This record addresses the following question: which of 9 crystals with the cubic perovskite structure that contain oxygen has a lattice parameter a of 3.91 Å, within 0.01 Å? The lattice parameter a is calculated for one candidate at a time with vdW-DF-cx in SIESTA.

The following table gives the known mean atomic mass for all candidates.

```
candidate  mean atomic mass (u)
LaCuO3                     50.1
CaTiO3                     27.2
PbTiO3                     60.6
SrZrO3                     45.4
BaSnO3                     60.8
PbZrO3                     69.3
SrSnO3                     50.9
SrHfO3                     62.8
SrTiO3                     36.7
```

In earlier results for crystals with the cubic perovskite structure that contain oxygen, the lattice parameter a was mostly larger when the mean atomic mass was higher. This tendency is used to select among the candidates. The search starts with PbTiO3, which gives 3.94 Å. To bring the result down, a crystal with a lower mean atomic mass is chosen, namely SrSnO3 at 50.9 u, and it yields 4.09 Å. SrSnO3 moved the result away from the target, showing that the mean atomic mass is not all that matters. As the result exceeds the target, the next candidate should have a lower mean atomic mass. SrTiO3, with 36.7 u, yields 3.91 Å. This value lies within the tolerance, which identifies the crystal sought. The search stops after three runs.